We want the pressure at which Ru (hcp) has a lattice parameter c of 4.239 Å, within 0.001 Å. To find it, runs are made with SCAN in VASP 6.6.1. A run may be requested at 0, 1.5, 3 and 4.5 GPa, but not at any other setting.

A first calculation at 0 GPa yields 4.245 Å.

The value so far is too high. Since pressure usually shortens the lattice parameters, the next setting to try is 1.5 GPa, which gives 4.239 Å. Since this is close enough to 4.239 Å, the search ends at this point.